The question here is which pressure gives CO2 (R-3c) a band gap of 6.665 eV, within 0.010 eV. It is answered by a series of TM calculations in VASP 6.6.1. Before these calculations, the structures had been relaxed with HSE06+D3. Calculations are available only at the settings 0, 1, 2, 3 and 4 GPa.

The initial run is made at 2 GPa and gives 6.728 eV. A second point is needed, as the value is too high but one run cannot show which way to go. At 0 GPa, the result is 6.583 eV. From the last two runs, a linear estimate puts the target at roughly 1.1 GPa. At 1 GPa, the nearest setting available, the result is 6.661 eV. Since this value is within the tolerance of the target value, no further runs are needed.

The complete sequence of runs is shown in the table that follows, from first to last.

| pressure (GPa) | band gap (eV) |
|---|---|
| 2 | 6.728 |
| 0 | 6.583 |
| 1 | 6.661 |